# Finding the strain along [010] under uniaxial stress at which Zn3SeS2 (C222) reaches a target density

At what strain along [010] under uniaxial stress is the density of Zn3SeS2 (C222) 5.088 g/cm³, to within 0.006 g/cm³? We find out with PET-MAD-S 1.6+D3(BJ) calculations in UPET. Runs are possible only at -2.4, -1.2, 0, +1.2 and +2.4 %.

The first run, at +2.4 %, gives 5.061 g/cm³. With the value too low, the search turns to +1.2 %, because stretching a crystal usually lowers its density. The run gives 5.090 g/cm³. That is within the tolerance. The search ends after two runs. Between the runs, an interpolation puts exactly 5.088 g/cm³ at about +1.28 %.